Search over pressure for the target lattice parameter c of HfNb2N3 (P4/mmm)

At which pressure does the lattice parameter c of HfNb2N3 (P4/mmm) reach 13.3118 Å, within 0.0050 Å? We answer this with r2SCAN calculations in VASP. Our setup supports runs at 0, 1.5, 3, 4.5 and 6 GPa only.

A first run at 0 GPa returns 13.4047 Å. The current result is too high, and pressure usually shortens the lattice parameters. The next run therefore uses 3 GPa and yields 13.3584 Å.

A straight line through the last two runs reaches the target at about 6.0 GPa. The nearest available setting is 6 GPa, which gives 13.3142 Å. The result matches the target of 13.3118 Å within the tolerance, and the search stops after three runs.